Screening bismuth-doped crystals for a target substitution energy

The question is which of 11 bismuth-doped crystals has a substitution energy of 8.7 eV, within 0.3 eV. I calculate the substitution energy with r2SCAN+rVV10 in the unnamed plane-wave code, one candidate at a time.

We already have the change in volume per atom for every candidate from earlier calculations. They are:

| candidate | crystal structure | defect | change in volume (%) |
|---|---|---|---|
| Nb3Sn | Pm-3n | Bi-doped, cell of 32 atoms | 0.39 |
| LiNbO3 | R3c | Bi-doped, cell of 40 atoms | 5.19 |
| GeSe2 | I-42d | Bi-doped, cell of 48 atoms | 0.51 |
| InGe2SbTe5 | P3m1 | Bi-doped, cell of 36 atoms | 0.16 |
| MoO3 | P2_1/m | Bi-doped, cell of 32 atoms | 1.50 |
| WSi2 | P6_222 | Bi-doped, cell of 27 atoms | 4.23 |
| Ge4Sb2Te7 | R-3m | Bi-doped, cell of 52 atoms | -0.32 |
| CaF2 | fluorite | Bi-doped, cell of 24 atoms | 4.20 |
| Sn4Pb2Se3S3 | Pm | Bi-doped, cell of 24 atoms | 0.85 |
| MgPbTeSe | R3m | Bi-doped, cell of 28 atoms | 0.00 |
| BaZrO3 | I4/mcm | Bi-doped, cell of 40 atoms | 1.34 |

For bismuth-doped crystals, earlier results show the change in volume per atom and the substitution energy mostly rising together. I use this to pick the next candidate.

First comes Bi-doped MgPbTeSe. Its substitution energy is 1.5 eV.

That is too low, so I take a crystal with a larger change in volume per atom next: Bi-doped CaF2, whose change in volume per atom is 4.20 %. It gives 8.7 eV.

It falls within the tolerance, so this crystal is the one, found after two runs.